We search 9 crystals that contain zirconium for a formation energy of −0.6675 eV/atom within 0.0800 eV/atom, calculating each candidate separately with HSE06 in the unnamed plane-wave code. From earlier calculations, the volume per atom of every candidate is known:

| candidate | volume per atom (Å³) |
|---|---|
| ZrCoO3 (R-3) | 11.632 |
| ZrCo (CsCl type) | 17.041 |
| ZrCdO3 (R-3) | 13.259 |
| Zr3Al3Cu2Pd (P-62m) | 16.936 |
| ZrNi2Sn (P6_3/mmc) | 15.734 |
| Zr2N (CdI2 type) | 16.293 |
| Zr2TeSe (Amm2) | 21.630 |
| ZrMnIrGe (F-43m) | 14.792 |
| ZrHfNb2N4 (P3m1) | 11.053 |

Earlier results for crystals that contain zirconium show that those with a larger volume per atom mostly have a higher formation energy. This guides the choice among the candidates. For ZrCo, the first candidate, the calculation yields −0.5160 eV/atom. Too high, so we choose Zr2N, whose volume per atom is smaller at 16.293 Å³. Its result is −1.3061 eV/atom. A linear estimate from the last two results places the target near a volume per atom of 16.898 Å³. The closest remaining candidate is Zr3Al3Cu2Pd, at 16.936 Å³, which yields −0.6290 eV/atom. This crystal reaches the target of −0.6675 eV/atom within the tolerance, and the search stops.